### ScAlN2 (P4/mmm): setting the minimum direct gap by pressure

The question is which pressure brings the minimum direct gap of ScAlN2 (P4/mmm) to 2.33 eV, within 0.01 eV. Calculations with GLLB-SC in GPAW 26.7.0 answer it. The geometries are PBE-relaxed. The available settings are 0, 3, 6 and 9 GPa. No others can be run.

First setting: 6 GPa. Result: 2.25 eV. The value falls short of the target. One run cannot show which way to go. A second run at 9 GPa gives 2.22 eV. A straight line through the last two runs reaches the target near -2.0 GPa. The nearest available setting is 0 GPa. It gives 2.33 eV. This is close enough to 2.33 eV. The search is complete.